## Searching crystals that contain indium for a given band gap

Here is the search for a band gap of 0.498 eV, within 0.100 eV, among 14 crystals that contain indium. Each candidate was calculated in turn with SCAN in GPAW 26.7.0. All structures had been relaxed beforehand with LDA. Each candidate's mean atomic mass was known in advance:

\begin{tabular}{lrr}
\hline
candidate & structure & mean atomic mass (u) \\
\hline
MgIn3 & Cu3Au type & 92 \\
AlGa4In3P8 & R3m & 56 \\
AlGa4In3Sb8 & R3m & 102 \\
LiIn3 & Cu3Au type & 88 \\
In2BAsP2 & Imm2 & 63 \\
AlGaIn4As6 & P3m1 & 84 \\
Ga2InP3 & Cc & 58 \\
LaIn3 & Cu3Au type & 121 \\
ScInO3 & R3c & 42 \\
YSc2InO6 & R3 & 39 \\
GaInO3 & R3c & 47 \\
YInAg2Te4 & I-4 & 116 \\
ScInCu2O4 & P-3m1 & 44 \\
LuIn3 & Cu3Au type & 130 \\
\hline
\end{tabular}

For crystals that contain indium, previous results suggest that the mean atomic mass and the band gap mostly move in opposite directions. Candidates with a higher mean atomic mass should therefore have a smaller band gap, and I chose on that basis.

I started with GaInO3, which gave 2.511 eV. Since the result was too high, I moved to a crystal with a higher mean atomic mass, MgIn3 (92 u), and got 0.000 eV. A straight line through the last two results puts the target at a mean atomic mass of about 83 u. Of the candidates left, AlGaIn4As6 comes nearest (84 u), and it gave 0.213 eV. A linear estimate from the last two results gives a mean atomic mass of about 73 u. The nearest candidate still left was In2BAsP2 (63 u), which gave 0.540 eV. Since this is within the tolerance, this crystal is the answer, found after four runs.